The question for this part of the work was which of 16 sheets that contain sulfur reaches an electron affinity of 6.24 eV, within 0.08 eV. We answered it with r2SCAN+rVV10 calculations in VASP, one candidate after another. We took the crystal structures as relaxed earlier with r2SCAN+D3(BJ).

For each of the candidates, the band gap is available from previous calculations, as shown below.

| candidate | form | band gap (eV) |
|---|---|---|
| HfSnS4 | single layer | 0.70 |
| WSeS | single layer | 1.83 |
| Zr3Se2S4 | 2 layers | 1.17 |
| Mo2SeS3 | 2 layers | 1.17 |
| WS2 | 4 layers | 1.26 |
| Sb2S3 | 2 layers | 1.53 |
| Ga2SeS | single layer | 2.66 |
| GaS | 3 layers | 2.28 |
| Bi2S2O | 2 layers | 0.89 |
| Bi2S3 | 2 layers | 1.10 |
| SrBiS2F | 2 layers | 0.89 |
| Hf2Sn2Se5S3 | single layer | 1.21 |
| Zr2HfSnS8 | single layer | 1.29 |
| PtSn2S6 | single layer | 1.73 |
| HfSeS | single layer | 1.02 |
| MoS2 | single layer | 1.78 |

Within sheets that contain sulfur, earlier results show the band gap and the electron affinity moving in opposite directions for the most part, with a larger band gap mostly meaning a smaller electron affinity, and this informed the order of the search.

For HfSeS, the first candidate, the electron affinity turned out to be 5.11 eV. With the value below the target, we moved to HfSnS4, whose band gap of 0.70 eV is smaller, and found 6.22 eV. The search therefore stopped with this crystal as the one being looked for.